### Adjusting the mean nearest-neighbour distance of MnSiN2 (P3m1) by varying the strain along [001] under uniaxial stress

We look for the strain along [001] under uniaxial stress that brings the mean nearest-neighbour distance of MnSiN2 (P3m1) to 1.757 Å within 0.001 Å, calculating with PBEsol in VASP. Calculations are available only at the following settings: -4.5, -3, -1.5 and 0 %.

A first calculation at 0 % returns 1.774 Å. The present result is too high, and stretching a crystal usually moves its atoms apart. This points to -1.5 % as the next setting. There the value comes out at 1.768 Å.

A straight line through the last two runs reaches the target at about -4.3 %. The nearest available setting is -4.5 %, which gives 1.757 Å. The deviation from the target is now within the tolerance. The search therefore ends after three runs.